Screening films that contain tin for a target electron affinity

The aim of this search is to find which of 16 films that contain tin has an electron affinity of 3.27 eV, within 0.10 eV. The electron affinity is calculated for one candidate at a time with PBEsol in Quantum ESPRESSO. For each candidate, the band gap has been determined in earlier calculations. These values are as follows.

| candidate | crystal structure | film | band gap (eV) |
|---|---|---|---|
| SiSn(110) | zinc blende | 6.4 Å, H-capped | 1.4 |
| Sn2Pb3Te3Se2(010) | Imm2 | 12.5 Å | 0.5 |
| ZnSnO3(0001) | R-3 | 9.4 Å | 2.1 |
| Si4GeSn(010) | Cm | 6.0 Å, H-capped | 1.4 |
| GeSnSeS(11-20) | R3m | 6.0 Å | 0.4 |
| Ba2SnO4(001) | I4/mmm | 13.3 Å | 2.5 |
| Li2SnN2(10-11) | P-3m1 | 7.5 Å | 0.9 |
| ZnSnTe3(11-20) | R3m | 4.2 Å | 0.9 |
| Si3Ge2Sn(11-20) | P3m1 | 4.0 Å, H-capped | 2.0 |
| SnPb4Se5(110) | I4/mmm | 6.1 Å | 0.9 |
| Ge3Sn2Te3S2(010) | Cm | 6.2 Å | 0.3 |
| SnPb4Se3S2(11-20) | R-3m | 6.4 Å | 0.2 |
| SiGe2Sn(11-20) | P3m1 | 4.1 Å, H-capped | 2.5 |
| SiGeSn(010) | Cm | 8.3 Å, H-capped | 1.1 |
| CdSnTeSe(11-20) | R3m | 4.3 Å | 1.4 |
| Zr3Sn3Te2S10(110) | – | 8 Å, Te at the surface | 0.3 |

The choice among the candidates draws on earlier results for films that contain tin, in which those with a larger band gap mostly have a smaller electron affinity. The first candidate is Sn2Pb3Te3Se2(010), whose electron affinity comes out as 3.65 eV. As the value is too high, the search moved to a larger band gap, taking ZnSnTe3(11-20) (0.9 eV). The outcome was 4.07 eV. The result for ZnSnTe3(11-20) moved away from the target, contrary to the rule of thumb, which indicates that band gap is not the only factor. The search continues. Because the result is too high, a candidate with a larger band gap followed, namely SiSn(110) with 1.4 eV. The calculated value is 3.27 eV. This identifies the crystal sought, and no further candidates need to be examined.